## Matching a target volume per atom among crystals of space group Pm

Calculations with PET-OMAD-S in UPET were made for one candidate after another, to find among 12 crystals of space group Pm one with a volume per atom of 15.075 Å³ within 0.600 Å³.

For all candidates, the mean atomic mass had been known in advance:

| candidate | mean atomic mass (u) |
|---|---|
| Cd3HgTe2Se2 | 118.9 |
| Al2In2CdHgO8 | 51.8 |
| Zn2Pb2TeSe3 | 113.7 |
| ZrNb2RuSi4 | 61.3 |
| InCu3Ag2Sn2 | 94.8 |
| ScAlGaInN4 | 39.1 |
| ScNbVMo | 71.2 |
| AlIn5Sb4N2 | 93.0 |
| Al2GaInAs3P | 61.8 |
| HfTiSiGe | 81.8 |
| Nb2SbAsO10 | 38.7 |
| Ti3TaSi3Ge | 60.2 |

The choice of candidates followed earlier results for crystals of space group Pm, in which a higher mean atomic mass mostly came with a larger volume per atom.

ScAlGaInN4 was calculated first and gave 12.709 Å³. Since the value was below the target, the search moved to a higher mean atomic mass with Al2In2CdHgO8, at 51.8 u, which gave 12.338 Å³. Against the rule of thumb, the result for Al2In2CdHgO8 lay further from the target than before. The mean atomic mass thus did not account for everything, and the search proceeded. A result that low called for a higher mean atomic mass. The next candidate, ZrNb2RuSi4, with a mean atomic mass of 61.3 u, gave 15.061 Å³. This crystal was the one sought, and no further candidates were examined.